Finding a crystal with a wanted band gap among crystals that contain cadmium

This search goes through 14 crystals that contain cadmium looking for a band gap of 1.431 eV within 0.100 eV. The band gap of each candidate comes from a separate PBE calculation in VASP. The structures used here were relaxed beforehand with PBEsol.

The table below lists the mean atomic mass of each candidate, which is already known.

| candidate | structure | mean atomic mass (u) |
|---|---|---|
| Na2CdCl4 | Pbam | 42.88 |
| CdAu | WC type | 154.69 |
| Cd8SeS7 | P3m1 | 75.17 |
| CdZnS2 | P3m1 | 60.48 |
| In3Cd5 | P3m1 | 113.31 |
| CdCO3 | R-3c | 34.48 |
| Zn3CdS4 | P3m1 | 54.60 |
| MgZr2In2CdNi4 | Amm2 | 78.36 |
| MgCdSe2 | P3m1 | 73.66 |
| CdPbO2 | P2_1/m | 87.90 |
| Cd2Sn2Te3S | Pmmm | 109.64 |
| Al2Cd3HgPd2 | Pm | 100.58 |
| CdSO4 | Pmn2_1 | 34.74 |
| CdCoTe2 | R3m | 106.64 |

Among crystals that contain cadmium, a higher mean atomic mass has mostly gone with a smaller band gap in earlier results, and the search uses this to choose candidates.

First up is Al2Cd3HgPd2. The calculation gives a band gap of 0.000 eV. We need to go up, so we try CdZnS2, whose mean atomic mass of 60.48 u is lower. The calculation gives 1.471 eV. The result lies within the tolerance, which makes this crystal the answer.